Matching a wanted band gap within a set of crystals that contain bismuth

The search covered 11 crystals that contain bismuth, and the aim was a band gap of 2.92 eV, within 0.10 eV. The band gap was obtained for each candidate in turn with revTPSS in VASP. Relaxation of the crystal structures had been carried out earlier, with r2SCAN.

Already known for all candidates was the mean atomic mass, as shown in the following table.

```
candidate	mean atomic mass (u)
Cd3BiAs2P (P-6m2)	103.9
BiVO4 (I4_1/amd)	54.0
Li4Ag2BiSb (P-4m2)	71.8
LaIn2BiO6 (Pmn2_1)	67.4
TaBi2SbO8 (P2/c)	70.7
GaCu6Bi (Pmm2)	82.5
Bi2TeO2 (I4/mmm)	115.5
Ge2BiSb3Te8 (Pm)	124.3
LaAl2BiO6 (I-42m)	49.8
LiTiSnBiO6 (R3)	47.8
InBiO3 (Pnma)	74.4
```

Among crystals that contain bismuth, a higher mean atomic mass had mostly gone with a smaller band gap in earlier results. The choice of candidates followed this trend.

For Bi2TeO2, the first candidate, the band gap was 0.00 eV. As the value was below the target, LaIn2BiO6 was calculated next, having a lower mean atomic mass, 67.4 u. It gave 2.91 eV. This crystal matched the target, and the search was complete after two runs.